### Which share of S replaced by Te brings the Debye temperature of Cd6SeS5 (Cm) to its target value

Using Stillinger-Weber in LAMMPS, we searched for the share of S replaced by Te that brings the Debye temperature of Cd6SeS5 (Cm) to 261.45 K, with a tolerance of 10.00 K. Our runs are restricted to 0, 20, 60, 80 and 100 %, which means any answer must come from among these points.

The search opened with a run at 80 %, which gave 212.54 K.

Since the value was below the target and one run alone gave no indication of direction, we tried 60 % next and obtained 231.09 K.

A straight line through the last two runs reaches the target at about 27 %. The nearest available setting is 20 %, and the run there gave 282.83 K.

The search ended without a setting that meets the tolerance. The target of 261.45 K lies between the results for the neighbouring settings 20 % and 60 %, but neither comes close enough, and the nearer of the two is 20 % with 282.83 K. A straight line between the two results reaches the target at about 37 %.

The table below lists all runs described so far, in the order in which they were made.

| share replaced (%) | elastic Debye temperature (K) |
|---|---|
| 80 | 212.54 |
| 60 | 231.09 |
| 20 | 282.83 |